### The change in volume per atom of AlGaCu2O4 (P2/m) as a function of pressure

The aim was to find the pressure at which the change in volume per atom of AlGaCu2O4 (P2/m) came to −3.2 %, within 0.2 %. The runs used PBE in VASP 6.6.1. Only a fixed set of settings was available for the simulations: 2.5, 5, 7.5 and 10 GPa.

Starting at 7.5 GPa, the calculation returned −4.4 %. The first value was too low. Without knowing which way to move, we ran a second calculation at 5 GPa, which gave −3.1 %. This matched −3.2 % closely enough, and the search was complete.